## Which biaxial strain in the (0001) plane gives the wanted in-plane stress for Mn2TeSe (P-6m2)

I looked for the biaxial strain in the (0001) plane at which Mn2TeSe (P-6m2) has an in-plane stress of 1.175 GPa, within 0.100 GPa. The runs used PET-OMat-S in UPET 0.3.1. The calculations can only be done at -2.4, -1.2, +1.2 and +2.4 %, so those are the values to pick from.

The starting point was +1.2 %, which gave 0.711 GPa. So far the value is too low. Since more stretching needs more tensile stress, the next setting should be +2.4 %. It gives 1.220 GPa. This lies within the tolerance of the target. The search took two runs. Interpolating between runs, exactly 1.175 GPa would be reached at about +2.29 %.